Of 12 crystals of space group R-3m that contain silver, one was sought with an elastic constant C13 of 20.87 GPa, within 4.00 GPa. The elastic constant C13 was calculated candidate by candidate, using PET-OMat-S in UPET 0.3.1. The formation energy of each candidate was already known from earlier calculations:

```
candidate	formation energy (eV/atom)
Ni3Ag2P	-0.1119
VAgP2	-0.1681
Li2NiAg4Pt	-0.1066
SrGaAg2	-0.2763
AgAu4	-0.0253
InAgS2	-0.3565
NiAgRu2	0.3555
Nb2Cu3Ag	0.2393
Nb2Ni3Ag	0.0966
Mn2GaAg4Pb	0.1939
Al2Ni2Ag	-0.1195
Li6ZnAg	-0.1384
```

Previous results for crystals of space group R-3m that contain silver had shown that the elastic constant C13 was mostly higher where the formation energy was higher. This was used to pick candidates. Run 1 was on Nb2Cu3Ag. The elastic constant C13 came to 111.42 GPa. The last result was above the target. Next was SrGaAg2, chosen for its lower formation energy of -0.2763 eV/atom, and it gave 18.79 GPa. The value fell within the tolerance, so the search ended with this crystal.